Sought is a crystal among 12 crystals that contain tantalum whose density of states near the Fermi level is 0.35 states/eV per atom (within 0.03 states/eV per atom). Candidates are calculated one after the other with PBE, using Quantum ESPRESSO 7.5.

From earlier calculations, the following values of mean nearest-neighbour distance are available for the candidates:

```
candidate   structure  mean nearest-neighbour distance (Å)
TiTaRu2          Pmma                                 2.66
TaNi2Si          P4mm                                 2.46
TaRu3      Cu3Au type                                 2.75
TaNbAl2       Heusler                                 2.79
TaWMo2        Heusler                                 2.77
Ta2B        CdI2 type                                 2.25
TaSiGe           F222                                 2.59
TaW         CsCl type                                 2.81
Ta2Ga        P6_3/mmc                                 2.70
TiTaSi4          F222                                 2.55
TaW2C3          P-6m2                                 2.21
TiTa             Cmmm                                 2.84
```

Previous calculations on crystals that contain tantalum mostly show a higher density of states near the Fermi level for those with a larger mean nearest-neighbour distance. The search was guided accordingly. TiTaSi4 is calculated first, and its density of states near the Fermi level comes out as 0.26 states/eV per atom. Since the value is too low, a larger mean nearest-neighbour distance is looked for. TaSiGe (2.59 Å) is chosen and gives 0.34 states/eV per atom. This crystal is therefore the one that was sought, and the search ends after two runs.